Finding a crystal with a set formation energy among crystals of space group Pm

The goal is a formation energy of -1.272 eV/atom, to within 0.020 eV/atom, among 12 crystals of space group Pm. Candidates are calculated one after another with optB88-vdW in VASP. The candidates and their volumes per atom, as obtained in earlier calculations:

| candidate | volume per atom (Å³) |
|---|---|
| GeSnSe3S | 24.26 |
| Ga2In2Sb3As | 31.33 |
| WMoS4 | 18.68 |
| CoPd2PtGe4 | 15.97 |
| PdPt3Si3Ge | 15.87 |
| GeSnSeS3 | 22.81 |
| Pd2PtRuGe4 | 16.55 |
| NiPd2PtGe4 | 16.21 |
| NiPtSiGe | 14.81 |
| TiTaWN3 | 10.32 |
| Pd2PtIrGe4 | 16.68 |
| Ni4Si3Ge | 12.75 |

Among crystals of space group Pm, a larger volume per atom has mostly gone with a higher formation energy in earlier results, and the search uses this.

The first candidate is GeSnSeS3, with a formation energy of -0.377 eV/atom. Above the target. Next is TiTaWN3, whose volume per atom is smaller at 10.32 Å³, with a result of -1.259 eV/atom. The crystal fits the target -1.272 eV/atom. The search is finished.